The band gap of V2O5 (Pmmn) is calculated at several values of strain along [100] under uniaxial stress with LDA in CP2K, until it reaches 1.194 eV to within 0.008 eV. Calculations are available only at -1, 0, +1 and +2 %.

Starting at +2 %, the result is 1.149 eV. With the first result too low at an end of the range, only one side of the settings was left to try. Setting 0 % came next and yielded 1.255 eV.

The last two runs, joined by a straight line, reach the target at approximately +1.2 %. The next run is therefore at +1 %, which gives 1.198 eV. As this is within the tolerance around the target, the search ends.